Which share of Se replaced by S gives the target mean nearest-neighbour distance for SiGeSn2Se8 (single layer)

Using GPAW with PBE, I looked for the share of Se replaced by S at which the mean nearest-neighbour distance of SiGeSn2Se8 (single layer) came to 2.4417 Å, allowing a deviation of 0.0080 Å. Only the settings 0, 25, 50, 75 and 100 % were available for runs, so I could not check anything in between.

At 100 %, the first result was 2.4158 Å.

The result from the first run, made at an end setting, was too low. Because no setting existed past that end, the search could only continue in one direction, and 75 % gave 2.4437 Å.

Since that was close enough to 2.4417 Å, no further runs were needed.

For exactly 2.4417 Å, interpolating between the runs gave a setting of about 76.8 %.